Picking out one of the crystals of space group P2_1 by its minimum direct gap

Goal: find, among 11 crystals of space group P2_1, a crystal with a minimum direct gap of 2.1 eV, within 0.1 eV. We run PBEsol in VASP on one candidate at a time. From earlier calculations we already know the formation energy for every candidate. The table lists them.

```
candidate  formation energy (eV/atom)
SnO2                          −1.3245
Li2H2SeO5                     −1.3978
CaLiSnHO4                     −2.0055
Cd3Se3O10                     −1.0117
AlInBN3                       −0.7953
WSeO6                         −1.1818
HfSnS4                        −0.8798
Ru2SiGe                       −0.4949
Ge5Sn                          0.1095
Cd3Te3O10                     −1.1275
Cd3S3O10                      −1.3436
```

Earlier results for crystals of space group P2_1 show that those with a higher formation energy mostly have a smaller minimum direct gap. We can use that to guide the choice. We start with Ru2SiGe, and its minimum direct gap comes out at 0.3 eV. Since the result is below the target, we pick WSeO6 with its lower formation energy of −1.1818 eV/atom. That gives 1.3 eV. This is too low. A crystal with a lower formation energy is next. This is Li2H2SeO5, with a formation energy of −1.3978 eV/atom. It gives 4.2 eV. The linear estimate from the last two results says formation energy should be about −1.2414 eV/atom. We take SnO2, with −1.3245 eV/atom, the closest left, and get 2.1 eV. That matches the target of 2.1 eV within the tolerance, so this crystal is the one we wanted.